We sought, among 10 crystals of three elements, a crystal with a minimum direct gap of 0.473 eV, within 0.100 eV. The minimum direct gap was calculated for one candidate at a time with SCAN in VASP. The table below gives the volume per atom of each candidate, taken from earlier calculations.

| candidate | volume per atom (Å³) |
|---|---|
| Sb2SeO2 (I4/mmm) | 16.80 |
| SnPbTe2 (R-3m) | 33.11 |
| Si2N2O (Cmc2_1) | 11.81 |
| Tl3AsSe3 (R3m) | 29.86 |
| CsLi2Sb (Heusler) | 28.31 |
| Mg2TeS (P3m1) | 27.59 |
| Cd4Te3Se (P3m1) | 33.23 |
| Sr3Hf2O7 (I4/mmm) | 14.48 |
| NaNbO3 (R3m) | 12.70 |
| Al4Sb3As (Amm2) | 27.67 |

The choice of the next candidate draws on earlier results for crystals of three elements, in which a larger volume per atom was mostly accompanied by a smaller minimum direct gap. The first calculation, for NaNbO3, yields a minimum direct gap of 3.649 eV. Since the result is too high, a candidate with a larger volume per atom was selected, namely Al4Sb3As (27.67 Å³), which gives 0.767 eV. Joining the last two points by a straight line suggests a volume per atom of roughly 29.20 Å³. We therefore calculated Tl3AsSe3 (29.86 Å³), the closest of those left, obtaining 0.980 eV. The result for Tl3AsSe3 moved away from the target, contrary to the rule of thumb, so the volume per atom is evidently not the only factor. Since the result is too high, a candidate with a larger volume per atom was selected, namely SnPbTe2 (33.11 Å³), which gives 0.432 eV. This is the crystal sought, identified after four runs.